Which of 11 crystals of space group R3m has a density of 5.728 g/cm³, within 0.100 g/cm³? We calculate the density one candidate at a time with PET-OMAD-S in UPET. The table below lists the mean atomic mass of each candidate, which is already known.

```
candidate    mean atomic mass (u)
InB3P4                         34
ZrNbC                          65
ScGaN2                         36
Cd2BiCl                       117
Ga7As3P4                       60
Hg5Te2Se3                     150
GaInAs2                        84
GaAlP2                         40
Y2ScGaN4                       44
AlTlPN                         69
Al3Ga2SbAs4                    64
```

For crystals of space group R3m, earlier results show that the density mostly rises with the mean atomic mass, with a higher mean atomic mass giving a higher density. This steers the search.

The first candidate is Al3Ga2SbAs4, and its density comes out at 4.438 g/cm³. The result is too low, so we move to a crystal with a higher mean atomic mass: GaInAs2, with 84 u. It gives 5.440 g/cm³. To bring the value up, we take Cd2BiCl, a crystal with a higher mean atomic mass of 117 u. The result is 5.732 g/cm³. This is the crystal in question, and the search ends after three runs.